The question is which biaxial strain in the (010) plane brings the Fermi velocity of TiTaRe2 (Pmmm) to 6.115 ×10⁵ m/s, within 0.005 ×10⁵ m/s. Calculations with PBEsol in GPAW answer it. The set of possible settings is limited to -1, 0, +1 and +2 %.

The search starts at -1 %. The result is 6.150 ×10⁵ m/s. The first setting lay at the edge of the range. The resulting value was too high. The search could only continue in one direction. It continued with +1 %. The value there is 6.066 ×10⁵ m/s. Fitting a straight line to the last two points puts the target at about -0.2 %. The run at 0 %, the nearest option, gives 6.118 ×10⁵ m/s. This is within the tolerance. The search ends.

Run log, in order of execution:

```
strain (%)	mean Fermi velocity (×10⁵ m/s)
-1	6.150
1	6.066
0	6.118
```